# A target effective electron mass among crystals that contain caesium

Which of 10 crystals that contain caesium has an effective electron mass of 1.13 mₑ, within 0.05 mₑ? The effective electron mass is calculated with PBEsol+D3(BJ) in SIESTA 5.4.2, one candidate at a time.

Earlier calculations supply the band gap for all candidates, which are listed here.

```
candidate      structure  band gap (eV)
CsLiSnN2           P-4m2           0.58
CsCdCO3F           P-6m2           1.63
Cs2LiBiCl6        P4/mmm           0.93
Cs2AgBiF6          Fm-3m           2.49
Cs2InBiF6          Fm-3m           1.58
Cs2NaLaBr4Cl2     I4/mmm           4.28
Cs4SeS4            P-43m           1.40
Cs2CuBiF6          Fm-3m           1.16
Cs2NaBiF6          Fm-3m           4.98
CsRbTl2BrCl5        Imm2           0.35
```

Among crystals that contain caesium, a larger band gap mostly goes with a larger effective electron mass, according to earlier results. The choice of candidate follows this.

The search starts with CsCdCO3F, which gives 0.38 mₑ.

That is too low, so a crystal with a larger band gap comes next: Cs2AgBiF6, with 2.49 eV. It gives 0.73 mₑ.

Too low, so the search moves to a larger band gap. Cs2NaLaBr4Cl2, at 4.28 eV, gives 1.12 mₑ.

This crystal meets the target within the tolerance, which ends the search.